Search among films with (100) faces for a given ionisation energy

The search covers 9 films with (100) faces and looks for an ionisation energy of 6.21 eV within 0.05 eV. Each candidate is calculated in turn with r2SCAN in GPAW.

The following mean nearest-neighbour distances come from earlier calculations on the candidates.

```
candidate        crystal structure    film  mean nearest-neighbour distance (Å)
Al2BAsP2(100)                I-4m2   9.1 Å                                2.194
Al3As2P(100)                 I-4m2   6.0 Å                                2.395
LiC(100)                      Immm   9.1 Å                                1.717
Al2GaAs3(100)                 Imm2  12.1 Å                                2.441
AlGa4As5(100)                 Imm2   6.0 Å                                2.444
AlGa2SbAs2(100)              I-4m2   6.2 Å                                2.489
BaCdAsF(100)                P4/nmm   4.4 Å                                2.588
SiGeO4(100)                   P2_1   4.3 Å                                1.653
Cd2SeS(100)                 Pmn2_1   8.4 Å                                2.520
```

Among films with (100) faces, earlier results show that a larger mean nearest-neighbour distance mostly goes with a lower ionisation energy. This guides the choice of candidates.

Starting with Al3As2P(100), the result is 5.65 eV. Next, with a smaller mean nearest-neighbour distance: Al2BAsP2(100) (2.194 Å), giving 5.14 eV. Against the rule of thumb, Al2BAsP2(100) moved the result away from the target. Mean nearest-neighbour distance alone does not decide, and the search goes on. Since the value is too low, the next candidate is LiC(100), whose mean nearest-neighbour distance is smaller (1.717 Å). Result: 6.24 eV. This is the crystal being looked for. The search ends after three runs.